**Screening of crystals of space group Pnma for a target formation energy**

Calculations with PBEsol in VASP are made, candidate by candidate, to find which of 9 crystals of space group Pnma reaches a formation energy of -0.652 eV/atom within 0.030 eV/atom.

Known values of mean atomic mass for all candidates are given in the following table.

| candidate | mean atomic mass (u) |
|---|---|
| LiFeSbO4 | 35.5 |
| InPO4 | 35.0 |
| CaZrS3 | 45.5 |
| LiFeAsO4 | 28.8 |
| GaPd2 | 94.2 |
| LaInSe3 | 98.1 |
| In2SnO5 | 53.5 |
| SnSO4 | 35.8 |
| LiFePO4 | 22.5 |

For crystals of space group Pnma, earlier results indicate that the formation energy is mostly higher where the mean atomic mass is higher. Candidates are chosen accordingly.

The search starts with LiFeAsO4, which gives -1.441 eV/atom. A higher mean atomic mass is sought because the last value is too low. The candidate GaPd2 (94.2 u) is taken and gives -0.656 eV/atom. The crystal sought is thereby found, and no further candidates are examined.